### Screening crystals of space group P3m1 for a target elastic constant C44

Among 8 crystals of space group P3m1, we look for one with an elastic constant C44 within 3.0 GPa of 90.4 GPa. Calculations with SevenNet-l3i5 in SevenNet are run for one candidate at a time. From earlier calculations we know the mean nearest-neighbour distance of each candidate. These values are collected below.

| candidate | mean nearest-neighbour distance (Å) |
|---|---|
| Ti3Al2Mo3C4 | 2.2165 |
| MgZnCdTe3 | 2.7639 |
| GaIn2Sb3 | 2.7895 |
| MgZnCdSe3 | 2.5616 |
| NbVCN | 2.1269 |
| AlMoN2 | 1.9321 |
| NbMo3CN3 | 2.1929 |
| MgZnCdS3 | 2.4291 |

For crystals of space group P3m1, earlier results show that mean nearest-neighbour distance and elastic constant C44 mostly move in opposite directions: a larger mean nearest-neighbour distance usually means a lower elastic constant C44. The choice follows from this. The first candidate is MgZnCdTe3, with an elastic constant C44 of 12.0 GPa. Too low. A smaller mean nearest-neighbour distance should help, so the next candidate is NbVCN, with a mean nearest-neighbour distance of 2.1269 Å. It gives 91.9 GPa. The result for NbVCN, 91.9 GPa, lies within the allowed range around 90.4 GPa. The search took two runs.